**CuSbS2O8 (Pm): setting the volume per atom by biaxial strain in the (001) plane**

At which biaxial strain in the (001) plane does the volume per atom of CuSbS2O8 (Pm) reach 12.649 Å³, within 0.020 Å³? We answer this with PET-MAD-S 1.6 calculations in UPET. Settings available for runs: -2.4, -1.6, -0.8 and 0 %. Intermediate values are not covered.

We start at 0 % and obtain 12.935 Å³. So far the result is too high. It is known that stretching a crystal usually gives it more volume, so −1.6 % is the next setting to try. It gives 12.643 Å³. The result lies within the tolerance, and the search ends after two runs. The runs suggest, by interpolation, that exactly 12.649 Å³ lies at about −1.567 %.